Using LAMMPS 22 Jul 2025 with EAM, we search for the strain along [11-20] under uniaxial stress that gives CoCu2Pt2 (R3m) a volume per atom of 12.628 Å³, accepting any result within 0.009 Å³ of this value. The setup permits computations at -3, -1.5, 0, +1.5 and +3 %, and no further settings are included in the series.

The first run, at 0 %, gives 12.582 Å³. As the current result is too low and stretching a crystal usually gives it more volume, the search continues on the side this indicates, with +1.5 %. That run gives 12.623 Å³. The result therefore agrees with the target of 12.628 Å³ within the tolerance, and no further runs are needed.